### Searching over pressure for a target mean nearest-neighbour distance in Li2HfF6 (P-31m)

I looked for the pressure at which Li2HfF6 (P-31m) has a mean nearest-neighbour distance of 1.920 Å, allowing 0.004 Å either way, and used PBEsol in Quantum ESPRESSO 7.5 for every run. Runs can be done at 0, 3, 6 and 9 GPa and at no other setting.

At 0 GPa, the first run gave 2.008 Å. At this point the result was too high. It is known that pressure usually brings the atoms closer together, and that told me which side to search on. The next setting was 3 GPa, with a result of 1.977 Å. Following a straight line through the last two runs leads to about 8.5 GPa. The nearest available setting, 9 GPa, gave 1.923 Å. Since this lies within the tolerance, no further runs were needed. The search took three runs in total.